For V3Ni2 (I4/mmm), we search for the strain along [001] under uniaxial stress that brings the maximum zone-centre phonon frequency without LO shift to 299.93 cm⁻¹, accepting any result within 2.00 cm⁻¹. All runs use PBEsol in the unnamed plane-wave code. Runs are available at -1, 0, +1 and +2 % and at no other settings.

At 0 %, the starting point, the calculation yields 315.13 cm⁻¹. Since the result is above the target and one run gives no direction, we add a run at +1 %, which yields 305.84 cm⁻¹. A straight line through the last two runs reaches the target at about +1.6 %. The nearest available setting is +2 %, which gives 295.97 cm⁻¹. The target of 299.93 cm⁻¹ is bracketed by the results of the adjacent settings +1 % and +2 %, and neither result lies within the tolerance. This ends the search without a match. The best available is +2 %, with 295.97 cm⁻¹, while a straight line between the two results gives about +1.6 % as the setting that would reach the target.